A screen of crystals of space group P-62m that contain antimony by formation energy

Which of 9 crystals of space group P-62m that contain antimony reaches a formation energy of 0.1739 eV/atom, to within 0.0300 eV/atom? Candidates are calculated in turn with PET-OMat-S in UPET 0.3.1. Earlier calculations give the mean nearest-neighbour distance of each candidate, listed in the table below.

| candidate | mean nearest-neighbour distance (Å) |
|---|---|
| Li6CoSb2 | 2.7715 |
| Ba2NaLiSb2 | 3.2932 |
| CrNiSb | 2.5968 |
| TiCrSb | 2.6796 |
| Mn2NiPdSb2 | 2.6274 |
| MnFeSb | 2.5856 |
| Mn2NiAuSb2 | 2.6609 |
| Mn2NiPtSb2 | 2.6182 |
| Ca3Ag3SbAs2 | 2.9007 |

Among crystals of space group P-62m that contain antimony, a larger mean nearest-neighbour distance mostly goes with a lower formation energy, according to earlier results. The search uses this trend to pick the next candidate. First, Mn2NiAuSb2 is calculated, giving a formation energy of 0.1179 eV/atom. Since the result falls short of the target, the next choice is Mn2NiPdSb2, whose mean nearest-neighbour distance of 2.6274 Å is smaller. It yields −0.0636 eV/atom. Contrary to the rule of thumb, Mn2NiPdSb2 takes the value further from the target, which shows that the mean nearest-neighbour distance alone does not decide it. The search goes on. Since the result falls short of the target, the next choice is CrNiSb, whose mean nearest-neighbour distance of 2.5968 Å is smaller. It yields 0.0707 eV/atom. A value that is too low calls for a smaller mean nearest-neighbour distance, so MnFeSb, whose mean nearest-neighbour distance is 2.5856 Å, is calculated next, giving 0.1639 eV/atom. The search therefore ends here, with this crystal as the one sought.